Search over thickness of a film with (10-10) faces for Ti (hcp). Target mean nearest-neighbour distance: 2.77 Å within 0.01 Å. Each run is a PET-OMat-S calculation in UPET 0.3.1. Calculations can be done for 5.1, 7.6, 10.2 and 12.7 Å and for no other settings.

Starting point: 10.2 Å. Result: 2.85 Å. This is too high. One run does not show which way to go, so a second run is made at 7.6 Å. It gives 2.84 Å. The value moved toward the target but did not reach it. 5.1 Å, further on, gives 2.77 Å. 5.1 Å gives 2.77 Å, which meets the target. Three runs were needed.